The search covers 10 films with (110) faces, looking for one with an electron affinity of 1.44 eV, within 0.20 eV. Each candidate is calculated separately with PBE+D3 in CP2K 2026.2. The atomic positions and cell shapes were taken from PBEsol relaxations done beforehand.

The following table lists the band gap of the candidates, known from earlier calculations.

\begin{tabular}{lrrr}
\hline
candidate & crystal structure & film & band gap (eV) \\
\hline
SnSiO4(110) & C222\_1 & 5.1 Å & 2.640 \\
GaP(110) & zinc blende & 15.4 Å & 1.100 \\
Na2BrCl(110) & P4/mmm & 14.4 Å & 4.648 \\
RbK2Cl3(110) & I4/mmm & 12.7 Å & 4.973 \\
Cd2Ge2As3P(110) & – & 8 Å, P at the surface & 0.701 \\
Cd2As2O7(110) & C2/m & 10.9 Å & 1.972 \\
Cs2RbI3(110) & I4/mmm & 7.5 Å & 3.845 \\
AlN(110) & – & 9 Å, Al at the surface & 1.101 \\
Cd2Ge2As3N(110) & – & 8 Å, N at the surface & 0.564 \\
MgZnO2(110) & P4/mmm & 10.6 Å & 1.311 \\
\hline
\end{tabular}

Earlier results for films with (110) faces show that those with a larger band gap mostly have a smaller electron affinity. This guides the choice of the next candidate.

For Cd2Ge2As3P(110), the first candidate, the result is 4.33 eV. The result lies above the target. We move to a crystal with a larger band gap, Cs2RbI3(110) (3.845 eV), and get 1.40 eV. That is close enough to the target to end the search, after two runs, with this crystal.